For BaCrSb2 (I4/mmm), the pressure is varied until the density is within 0.1 g/cm³ of 6.7 g/cm³. All runs use PBE in VASP. Calculations are available only at 0, 2, 4 and 6 GPa.

The first run, at 0 GPa, gives 5.9 g/cm³. The current value is too low. Since pressure raises the density, the next setting is 2 GPa, which gives 6.2 g/cm³. Fitting a straight line to the last two results puts the target near 5.3 GPa. The run at 6 GPa, the closest available setting, gives 6.7 g/cm³. The result matches 6.7 g/cm³ within the tolerance. The search ends after three runs.